Finding a crystal with a given band gap among crystals of three elements

Which of 17 crystals of three elements has a band gap of 1.6 eV, within 0.1 eV? The band gap is calculated for one candidate at a time with PBE+D3(BJ)-ATM in the unnamed plane-wave code.

The mean nearest-neighbour distance of every candidate is known from earlier calculations and listed below.

```
candidate         structure  mean nearest-neighbour distance (Å)
SiGeO4               P2_1/c                                 1.82
MgZnO2                P-4m2                                 1.98
TiSiO4               P2_1/c                                 1.81
AlPO4                   I-4                                 1.58
Y2InN3                P-3m1                                 2.39
Pt2SnTe6              P-3m1                                 2.81
Sc3InN4               P-6m2                                 2.14
NaLiO2                 P3m1                                 1.90
GaAlSb2               P-4m2                                 2.66
Sc3GaN4              P4/mmm                                 2.17
NaLiS2                 P3m1                                 2.44
LiScS2                 R-3m                                 2.57
In2SeS                P-3m1                                 2.60
ZrSiO4               P2_1/c                                 1.83
NaNbO3     cubic perovskite                                 2.14
ZrTiO4               P4/mmm                                 2.13
TiWO4               P-42_1m                                 1.97
```

In earlier results on crystals of three elements, the band gap was mostly smaller for those with a larger mean nearest-neighbour distance. This trend guides the choice.

We begin with GaAlSb2. Its band gap comes out as 0.5 eV. The result lies below the target. A crystal with a smaller mean nearest-neighbour distance comes next, Y2InN3 (2.39 Å), and gives 1.3 eV. A linear estimate from the last two results places the target near a mean nearest-neighbour distance of 2.29 Å. The closest candidate left is Sc3GaN4, at 2.17 Å, which yields 0.2 eV. The rule of thumb fails for Sc3GaN4, whose result is further from the target. Since the mean nearest-neighbour distance does not tell the whole story, the search continues. To raise the value, the next choice has a smaller mean nearest-neighbour distance: TiSiO4, with 1.81 Å, giving 1.5 eV. With this result, the crystal fits the target of 1.6 eV, and no further candidates are needed. The search took four runs.